Among 12 crystals of three elements, which one has a mean nearest-neighbour distance of 2.7968 Å, within 0.0500 Å? We calculate the mean nearest-neighbour distance one candidate at a time with SevenNet-l3i5+D3(BJ) in SevenNet 0.13.0.

Here is the mean atomic mass for each candidate, known before we start:

```
candidate,structure,mean atomic mass (u)
Cd5HgSe6,Cm,103.0
Ti3CO8,R3m,23.6
LiNO3,R-3c,13.8
HfTiO4,P2_1/c,48.4
Si2GeN4,Pm,26.4
Hf3TiSe8,P1,101.3
MoTe4Br,P-1,114.4
HfTi3O8,Cm,37.5
HfSeS,P2/m,96.5
BiSb3Se6,R3m,104.8
ScVCl8,P2,37.9
YScO3,Pnma,36.4
```

So, going by earlier results for crystals of three elements, a higher mean atomic mass mostly means a larger mean nearest-neighbour distance, and that is how the candidate is chosen.

We start with HfSeS, and its mean nearest-neighbour distance comes out as 2.5832 Å. Since that is too low, MoTe4Br, with a higher mean atomic mass of 114.4 u, is next. Result: 2.7790 Å. So the search stops here, since this crystal is the one we were after, found after two runs.